**Selecting a crystal by density among crystals that contain tungsten**

Among 11 crystals that contain tungsten, a crystal with a density of 7.386 g/cm³, within 0.090 g/cm³, is sought. Each density comes from a rev-vdW-DF2 calculation in VASP 6.6.1, done one candidate after another.

Below, the known mean atomic mass is given for each candidate.

<table>
<tr><th>candidate</th><th>structure</th><th>mean atomic mass (u)</th></tr>
<tr><td>TiWCN</td><td>R3m</td><td>64.43</td></tr>
<tr><td>PtWS4</td><td>C2/m</td><td>84.53</td></tr>
<tr><td>W3MoSeS7</td><td>P3m1</td><td>79.24</td></tr>
<tr><td>PtWSe4</td><td>P3m1</td><td>115.80</td></tr>
<tr><td>WPbSe4</td><td>P2/m</td><td>117.82</td></tr>
<tr><td>NbWTe4</td><td>P-3m1</td><td>131.19</td></tr>
<tr><td>WCl2O2</td><td>Pmc2_1</td><td>57.35</td></tr>
<tr><td>WMo3Te6S2</td><td>Pm</td><td>108.45</td></tr>
<tr><td>Ti2W2Te7S</td><td>Cm</td><td>115.72</td></tr>
<tr><td>W2Te3Se</td><td>C2/m</td><td>138.24</td></tr>
<tr><td>W2Mo2TeSe3S4</td><td>Pm</td><td>87.69</td></tr>
</table>

Guiding the choice here is a trend from earlier results for crystals that contain tungsten, in which a higher mean atomic mass mostly comes with a higher density.

1. The search begins with PtWSe4, which gives 8.888 g/cm³.
2. Since the result is too high, W2Mo2TeSe3S4 is chosen for its lower mean atomic mass (87.69 u). It gives 7.353 g/cm³.

This matches the target of 7.386 g/cm³ within the tolerance, and after two runs the crystal sought has been found.